A screen of crystals that contain cadmium by minimum direct gap

Our aim was to find a candidate among 11 crystals that contain cadmium with a minimum direct gap within 0.030 eV of 1.219 eV. The calculations were done one crystal at a time in FLEUR with PBEsol.

The known mean atomic mass values of the candidates are these:

\begin{tabular}{lrr}
\hline
candidate & structure & mean atomic mass (u) \\
\hline
Cd3SeS2 & I-4m2 & 80 \\
CdS & NiAs type & 72 \\
Cd2SeS & R3m & 84 \\
MgCdSe2 & R3m & 74 \\
Cd2SeS & P-4m2 & 84 \\
Zn2CdS3 & P3m1 & 57 \\
Cd3HgSeS3 & P3m1 & 89 \\
MgCd2S3 & P3m1 & 58 \\
ZnCd2Te3 & Imm2 & 112 \\
Mg4CdSnO6 & P-3m1 & 35 \\
CdPbSeS & R3m & 108 \\
\hline
\end{tabular}

To pick candidates, we used a trend from earlier results for crystals that contain cadmium. There, a higher mean atomic mass mostly comes with a smaller minimum direct gap.

First we calculated Cd3HgSeS3: 0.299 eV. The value is below the target, so we picked Mg4CdSnO6, which has a lower mean atomic mass (35 u). Its result is 1.208 eV. This matches 1.219 eV within the tolerance, so the search is over.